## Finding a target band gap in crystals that contain silicon

This search covers 10 crystals that contain silicon. The target is a band gap of 5.39 eV, within 0.20 eV, and each candidate gets its own r2SCAN run in VASP 6.6.1. Geometries were taken from an earlier relaxation with PBE.

The table lists the known mean atomic mass of every candidate.

| candidate | structure | mean atomic mass (u) |
|---|---|---|
| ZrSi5Ge3C3 | P3m1 | 40.46 |
| HfSiGe2 | P3m1 | 87.96 |
| HfTiSi4 | F222 | 56.45 |
| ZrTiSi2O8 | P1 | 26.94 |
| Ge2SiN4 | I-42d | 32.77 |
| ZnCo3Si5 | P3m1 | 42.51 |
| ZrTa2Si4Ge2 | C2 | 78.97 |
| Si3N4 | P31c | 20.04 |
| Si5GeN8 | I-4 | 23.22 |
| TiSiGe | Fdd2 | 49.53 |

For crystals that contain silicon, those with a higher mean atomic mass mostly have a smaller band gap. We use this to choose the next candidate. The first candidate is ZrTiSi2O8. Its band gap comes out as 4.57 eV. Since the result is too low, the next candidate has a lower mean atomic mass: Si3N4, at 20.04 u, giving 5.27 eV. That matches 5.39 eV. The search ends after two runs.